Calculations with PBEsol in VASP are used to find out at which biaxial strain in the (0001) plane the volume per atom of AlGaAsN (P3m1) equals 16.10 Å³, to within 0.03 Å³. Only the settings -2.4, -1.6, -0.8 and 0 % can be computed.

At −0.8 %, the first calculation gives 16.29 Å³. The next setting follows from the fact that stretching a crystal usually gives it more volume. Since the value so far is too high, the run is made at −2.4 %, and the result is 15.90 Å³.

A linear estimate from the last two results places the target near −1.58 %. The next run is therefore at −1.6 %, the closest setting available, and it gives 16.09 Å³. The search is complete after three runs, because this value is within the tolerance.